The aim is the share of Sc replaced by Ga at which Sc2GeO5 (C2/c) has a Poisson's ratio of 0.326 (tolerance 0.001). Runs were done with PBEsol in the unnamed plane-wave code. There are no runs outside 0, 33.3, 41.7 and 100 %, so intermediate settings cannot be checked.

First run, at 0 %: 0.314.

Result of the first run is too low, and it was taken at the outermost setting. The search therefore continues on the only side left, with 41.7 %, giving 0.326.

This meets the target within the tolerance. Total: two runs.